## Pressure and the band gap of TiWO5 (I4mm): locating a target value

Exercise: at which pressure does the band gap of TiWO5 (I4mm) reach 0.820 eV, within 0.020 eV? We answer this with calculations using PBE in GPAW 26.7.0. Only the following settings can be computed: 0, 5, 10 and 20 GPa.

The first run is at 0 GPa. It gives 0.732 eV.
Step 2. The value from the first run is too low. That run used an end setting, so all remaining settings lie on one side of it. We take 5 GPa next. The result is 0.816 eV.
This is within the tolerance, so the search ends.